For CuSn (NiAs type), find the strain along [0001] under uniaxial stress that gives a volume per atom of 17.850 Å³, within 0.020 Å³. Method PBEsol, program unnamed. Runs are possible only at -4.5, -3, -1.5 and 0 %.

Start at -1.5 %, giving 18.151 Å³. The result so far is too high, and stretching a crystal usually gives it more volume. -3 % is therefore next and gives 17.997 Å³. A straight line through the last two runs reaches the target near -4.4 %. The nearest available setting is -4.5 %, which gives 17.838 Å³. That meets the target of 17.850 Å³ within tolerance after three runs. Search complete.